# Searching over thickness of a film with (11-20) faces for a target electron affinity in AlN (P6_3/mmc)

For AlN (P6_3/mmc), we look for the thickness of a film with (11-20) faces that gives an electron affinity of 2.78 eV (within 0.02 eV). Calculations with PBE in the unnamed plane-wave code will tell us. We can only run the calculation at a fixed set of settings. These are 5, 6.6, 8.3 and 9.9 Å.

We begin with a run at 6.6 Å. It returns 2.91 eV.

The result lies above the target. One run gives no direction, so we test 5 Å. That gives 3.12 eV.

That moved us away from the target. We turn around and try 9.9 Å. The result is 2.69 eV.

The target lies between the results at 6.6 Å and 9.9 Å. So we try 8.3 Å, which lies between them. It gives 2.77 eV.

That is within the tolerance, so the search ends.